Using mBJ in VASP, I calculate the effective electron mass of 11 crystals of space group P2/m one by one until one comes to 0.28 mₑ, within 0.02 mₑ. For the structures themselves I relied on a prior relaxation with r2SCAN.

Before starting, I list the band gap of the candidates, which earlier calculations have already provided.

| candidate | band gap (eV) |
|---|---|
| Cd4SiGeO8 | 2.72 |
| YSc2Al3N6 | 1.68 |
| ZrHf3O8 | 4.84 |
| YAl5N6 | 2.83 |
| LuScIn2N4 | 2.66 |
| Mg7ZnO8 | 5.75 |
| Cd4SiSnO8 | 2.52 |
| YScIn2N4 | 2.71 |
| HfCd4SiO8 | 3.03 |
| MgZn4CdO6 | 2.52 |
| Ca4SnPbO8 | 3.16 |

In earlier results for crystals of space group P2/m, the band gap and the effective electron mass mostly rise together: a larger band gap usually means a larger effective electron mass. I let this guide the search.

Starting with Mg7ZnO8, I find 0.44 mₑ.

The result is above the target. I therefore choose Ca4SnPbO8, with a smaller band gap of 3.16 eV, and get 0.74 mₑ.

This does not follow the rule of thumb: the result for Ca4SnPbO8 is further from the target. So band gap is not everything, and the search goes on. I need a lower value, so I go to a crystal with a smaller band gap. For Cd4SiSnO8, with 2.52 eV, I get 0.29 mₑ.

That fits 0.28 mₑ within the tolerance, and the search ends after three runs.